Which of the crystals of two elements has the wanted density

The task is to find a crystal with a density of 3.617 g/cm³, within 0.300 g/cm³, among 13 crystals of two elements. Each candidate is calculated separately with RPBE in VASP 6.6.1. The following table gives the known mean atomic mass of each candidate.

```
candidate    structure  mean atomic mass (u)
SiC             P6_3mc                    20
BeTe       zinc blende                    68
Rb3Ba           I4/mmm                    98
LiF          CsCl type                    13
TaN            WC type                    97
PdSb         NiAs type                   114
TaSi2           P6_422                    79
AlFe         CsCl type                    41
RuSb2             Pnnm                   115
YSi               Cmcm                    58
GaP        zinc blende                    50
BiTe              R-3m                   168
Al2O3             R-3c                    20
```

For crystals of two elements, previous results link the two properties. A higher mean atomic mass usually comes with a higher density. This guides the choice.

A first calculation for BiTe gives a density of 8.014 g/cm³.

The value lies above the target. A lower mean atomic mass is called for, and PdSb, at 114 u, gives 8.771 g/cm³.

With PdSb, the search moves away from the target. The mean atomic mass clearly does not account for everything. We proceed nonetheless. Since the value is too high, the next candidate should have a lower mean atomic mass. For GaP (50 u), the result is 3.907 g/cm³.

This meets the target of 3.617 g/cm³ within the tolerance. The crystal sought has been found after three runs.